### How to screen crystals that contain zinc for a target minimum direct gap

Here we look for a crystal with a minimum direct gap of 1.01 eV, within 0.06 eV, among 10 crystals that contain zinc. One candidate at a time is calculated with PBEsol using SIESTA. For the geometry, the structures were taken as relaxed earlier with PBE. To guide the choice, the table below gives the known mean atomic mass for every candidate.

```
candidate             mean atomic mass (u)
Zn4GaInO7 (P6_3/mmc)                  42.9
MgZnO2 (Cm)                           30.4
CaZnPt3O8 (R3m)                       63.0
Mg2ZnCdO4 (Cm)                        36.3
ScZnInO4 (R3m)                        41.3
Zn4CdSeS4 (R3m)                       58.1
Ba3ZnP2S (P4/mmm)                     81.6
Mg5Zn2O7 (I4/mmm)                     26.0
ZnSiH6 (Imma)                         12.4
ZnCdTe2 (Pmm2)                       108.2
```

Since earlier results for crystals that contain zinc show that a higher mean atomic mass mostly comes with a smaller minimum direct gap, the mean atomic mass gives us a hint about where to look. Starting with Ba3ZnP2S, the calculation yields 0.94 eV. This is too low, so a crystal with a lower mean atomic mass is taken next: Zn4CdSeS4, with 58.1 u. It gives 0.73 eV. This time the rule of thumb did not hold: Zn4CdSeS4 took us further from the target. Clearly the mean atomic mass is not the only factor, so we go on. Because the result is too low, we choose ScZnInO4, whose mean atomic mass of 41.3 u is lower. Its result is 1.75 eV. That is too high, so next is a crystal with a higher mean atomic mass: Zn4GaInO7, at 42.9 u. It gives 1.01 eV. That value is close enough to the target of 1.01 eV, and this crystal is the one the search was after. It took four runs.